**Reaching a target lattice parameter a for WMo2 (CdI2 type) by varying the share of W replaced by Cr**

The aim here is to find the share of W replaced by Cr at which WMo2 (CdI2 type) has a lattice parameter a of 4.4071 Å, to within 0.0020 Å, using PBEsol in VASP 6.6.1. The choice is restricted to the settings 0, 11.11, 16.67 and 25 %, since runs are possible at these values only.

The search begins at 11.11 %, with a result of 4.4257 Å. The value is above the target. One run alone cannot tell us the direction, so we try 16.67 % next and obtain 4.4160 Å. A linear estimate from the last two results puts the target near 21.8 %. We therefore run at 25 %, the closest available setting, and obtain 4.4081 Å. That is within the tolerance, so the search stops here.